I am looking for the biaxial strain in the (001) plane at which the volume per atom of Na4AsBr (I4/mmm) comes to 26.973 Å³ (within 0.100 Å³), using PET-OMAD-S in UPET. Runs are possible only at -3, -2, -1 and 0 %, so the answer has to come from these settings.

My first calculation was at −3 %. The result is 26.740 Å³.

The value so far was too low. Since stretching a crystal usually gives it more volume, I moved to −1 %, on the side this points to, and obtained 27.717 Å³.

The runs at −3 % and −1 % lie on either side of the target. At −2 %, between the two, I get 27.224 Å³.

I found no setting that works. The target of 26.973 Å³ falls between the results for −3 % and −2 %, and there is no available setting between these two. Both results miss the tolerance. The closest is −3 %, at 26.740 Å³. Interpolating linearly, I estimate that the target would be reached at about −2.5 %.